# Locating the biaxial strain in the (001) plane at which Sn4Te2SeS (P2/m) attains a given in-plane stress

The aim here is to find the biaxial strain in the (001) plane for which Sn4Te2SeS (P2/m) has an in-plane stress of -2.06 GPa, within 0.20 GPa, using PBE calculations in GPAW. Runs are limited to -3, -1.5, +1.5 and +3 %, and no intermediate settings are available.

A first calculation is made at -1.5 % and gives -1.05 GPa.

So far the value is too high. It is known that more stretching needs more tensile stress. The search therefore moves to -3 %, which gives -2.10 GPa. The target value is thus reached within the tolerance, and the search ends at this point.